Calculations with VASP at the PBEsol level were carried out candidate by candidate to find which of 9 crystals of three elements has an effective hole mass of 0.651 mₑ within 0.020 mₑ.

Earlier calculations provide the band gap for every candidate, as summarized below.

```
candidate         band gap (eV)
Cd5Te4Se (Imm2)           0.493
RbAg2I3 (Cmcm)            2.094
Al2InSb3 (Imm2)           0.799
Al3P2N (I-4m2)            0.805
ScGaN2 (P2/m)             0.851
Ca2SnO4 (I4/mmm)          2.898
CsAu3S2 (P-3m1)           1.710
HfGeN2 (R3m)              0.369
B6SbP5 (P31m)             0.895
```

The choice among the candidates is guided by earlier results for crystals of three elements, in which a larger band gap mostly came with a larger effective hole mass.

The first candidate is ScGaN2, with a calculated effective hole mass of 0.508 mₑ. The value lies below the target, and the next candidate, B6SbP5, has a larger band gap of 0.895 eV. It yields 0.392 mₑ. The value for B6SbP5 departs further from the target, against the expected trend, so the band gap is evidently not the only factor. With the result below the target, we turned to CsAu3S2, whose band gap of 1.710 eV is larger, and found 0.427 mₑ. Being too low, this led us to a candidate with a larger band gap, namely RbAg2I3 (2.094 eV), for which the calculation gives 0.664 mₑ. As this value agrees with 0.651 mₑ within the tolerance, this is the crystal sought, and the search ends here.